Crystals that contain lead screened by band gap

The question was which of 10 crystals that contain lead had a band gap of 1.038 eV, within 0.100 eV. It was answered by LDA calculations in GPAW, one candidate after another. The structures used here had first been relaxed with PBEsol.

The following table lists the mean atomic mass of each candidate, which was known before any calculation.

```
candidate     structure  mean atomic mass (u)
Ca3Nb4Pb3S16       C2/m                    63
Hg3Pb3Te4Se2       P3m1                   158
SiSn2Pb             R3m                   118
PdPtPb8            C222                   196
Al2PbO4            Ama2                    46
BaSn2PbO6        P4/mmm                    68
CdSn2Pb3Te6        Cmmm                   145
VPb2SbO6           Amm2                    68
ZnPb2N2          I4/mmm                   102
BaHf2PbO6        P4/mmm                    80
```

The choice of the next candidate was guided by earlier results for crystals that contain lead: in these, a higher mean atomic mass was mostly found together with a smaller band gap.

ZnPb2N2 was taken as the first candidate. Its band gap was 0.000 eV. This was too low, so a crystal with a lower mean atomic mass came next: BaSn2PbO6, with a mean atomic mass of 68 u. It gave 1.050 eV. This crystal satisfied the target within the tolerance, and no further candidates were checked.